We look for the biaxial strain in the (001) plane that gives TaCo3Ru3W (P4mm) a strain normal to the plane of 0.8 %, within 0.2 %. Each run is a PBEsol calculation in VASP. You can run the calculation at -1.5, -0.75, +0.75 and +1.5 %, but at no other setting.

Run 1 is at -1.5 %. We get 1.6 %.

With -0.75 % we get 0.8 %. We chose this setting because the last value was too high and a crystal that is stretched in a plane usually gets thinner across it.

The result is within the tolerance. The search is done.